### Share of Ta replaced by Ti as a control parameter for the lattice parameter a of TaC (rock salt)

The lattice parameter a of TaC (rock salt) was calculated with UPET at the PET-OMAD-S level for several values of the share of Ta replaced by Ti, until a value of 4.41 Å was reached within 0.01 Å. No runs are possible at settings other than 0, 25, 50, 75 and 100 %.

A value of 4.44 Å resulted from the initial run at 0 %.

The first run sat at the edge of the available settings and exceeded the target. The search therefore moved inward to 50 %, where the result was 4.37 Å.

The target is reached at about 21 % according to a straight line through the last two results. At 25 %, the closest available setting, 4.41 Å was found.

The deviation from the target of 4.41 Å is smaller than the tolerance, and the search was stopped at this point.

A complete list of the runs, given in the order of execution, is provided in the table below.

| share replaced (%) | a (Å) |
|---|---|
| 0 | 4.44 |
| 50 | 4.37 |
| 25 | 4.41 |